Crystals that contain scandium: selection by maximum zone-centre phonon frequency without LO shift

The aim was to find which of 11 crystals that contain scandium had a maximum zone-centre phonon frequency without LO shift of 798 cm⁻¹, within 10 cm⁻¹. The maximum zone-centre phonon frequency without LO shift was calculated with SevenNet-0 in SevenNet for one candidate at a time. The following table records the mean nearest-neighbour distance of the candidates, taken from calculations made earlier.

| candidate | mean nearest-neighbour distance (Å) |
|---|---|
| ScAlO3 (Imma) | 1.934 |
| Sc3C2I (P-3m1) | 2.428 |
| SrSc2ZrO6 (P4/mmm) | 2.149 |
| ScAl2GaO6 (R3) | 1.913 |
| EuScMn4P4 (P2/m) | 2.369 |
| ScTaO4 (Cmmm) | 2.015 |
| La3ScO6 (P3m1) | 2.315 |
| Y6ScAlN8 (C2/m) | 2.359 |
| CaSc2HfO6 (P4/mmm) | 2.137 |
| ScAl4BN6 (P3m1) | 1.829 |
| ScTa2FeO8 (Imm2) | 1.994 |

For crystals that contain scandium, previous results indicated that the mean nearest-neighbour distance and the maximum zone-centre phonon frequency without LO shift mostly moved in opposite directions, those with a larger mean nearest-neighbour distance having a lower maximum zone-centre phonon frequency without LO shift. This informed the selection. La3ScO6 was calculated first, and its maximum zone-centre phonon frequency without LO shift was found to be 610 cm⁻¹. To raise the result, a candidate with a smaller mean nearest-neighbour distance was selected, namely CaSc2HfO6 (2.137 Å). It gave 826 cm⁻¹. By a linear estimate from the two latest results, the target corresponds to a mean nearest-neighbour distance of about 2.160 Å. The closest remaining candidate, SrSc2ZrO6 at 2.149 Å, yielded 795 cm⁻¹. This crystal matched the target of 798 cm⁻¹, and the search ended after three runs.